Screening crystals that contain nickel by density

The question is which of 15 crystals that contain nickel has a density of 7.0 g/cm³, within 0.3 g/cm³. We calculate the density one candidate at a time, with SevenNet-0 in SevenNet.

The following table shows the mean atomic mass, which is known for every candidate.

```json
[
  {"candidate": "V2Ni", "structure": "antifluorite", "mean atomic mass (u)": 53.5},
  {"candidate": "Sr2NiTeO6", "structure": "I4/m", "mean atomic mass (u)": 45.8},
  {"candidate": "CoNi4Pt3Si8", "structure": "Cm", "mean atomic mass (u)": 69.0},
  {"candidate": "NiRuSi2", "structure": "Pmn2_1", "mean atomic mass (u)": 54.0},
  {"candidate": "NiRh3", "structure": "Cu3Au type", "mean atomic mass (u)": 91.9},
  {"candidate": "NiCu4AgSn2", "structure": "Pm", "mean atomic mass (u)": 82.3},
  {"candidate": "CoNiSi3Ge", "structure": "R3m", "mean atomic mass (u)": 45.8},
  {"candidate": "Nb5VNi2", "structure": "P-4m2", "mean atomic mass (u)": 79.1},
  {"candidate": "NiSiGe", "structure": "P4/nmm", "mean atomic mass (u)": 53.1},
  {"candidate": "Co3NiIr2", "structure": "C2/m", "mean atomic mass (u)": 103.3},
  {"candidate": "Ni3Sn3Sb", "structure": "Cm", "mean atomic mass (u)": 93.4},
  {"candidate": "MnInNi2", "structure": "Pm-3m", "mean atomic mass (u)": 71.8},
  {"candidate": "MgMnNi4Sn2", "structure": "P4/mmm", "mean atomic mass (u)": 68.9},
  {"candidate": "MnCoNiPt", "structure": "Pmmm", "mean atomic mass (u)": 91.9},
  {"candidate": "NiPt3Si4", "structure": "P2_1/m", "mean atomic mass (u)": 94.5}
]
```

We are guided by earlier results for crystals that contain nickel, in which those with a higher mean atomic mass mostly show a higher density.

Our first choice is Ni3Sn3Sb. The result is 8.5 g/cm³. The result exceeds the target. Next comes NiCu4AgSn2, with a lower mean atomic mass of 82.3 u, and it gives 9.2 g/cm³. Contrary to the rule of thumb, NiCu4AgSn2 took us further from the target. The mean atomic mass alone does not decide the outcome, and we carry on. We are above the target, so we move to a lower mean atomic mass and take MgMnNi4Sn2 (68.9 u). The result is 8.0 g/cm³. If we draw a straight line through the last two results, the target falls at a mean atomic mass of roughly 57.7 u. The closest candidate left is NiRuSi2, at 54.0 u, which yields 6.9 g/cm³. So this is the crystal in question, and no further candidates need to be checked.